**Finding the strain along [1-100] under uniaxial stress that gives ZnSiN2 (P3m1) a chosen volume per atom**

Target: a volume per atom of 10.443 Å³ for ZnSiN2 (P3m1), within 0.008 Å³, reached by adjusting the strain along [1-100] under uniaxial stress. Method: PBEsol, in Quantum ESPRESSO 7.5. Calculations are available only at the following settings: -1.6, -0.8, 0, +0.8 and +1.6 %.

At 0 %, the starting point, the calculation gives 10.421 Å³. The value so far is too low. Since stretching a crystal usually gives it more volume, the next run moves to +0.8 %, which gives 10.463 Å³. The target of 10.443 Å³ is bracketed by the neighbouring settings 0 % and +0.8 %, but it is reached by neither of them within the tolerance. The smaller deviation belongs to +0.8 %, with 10.463 Å³. Drawing a straight line between the two results, the target would lie at about +0.42 %.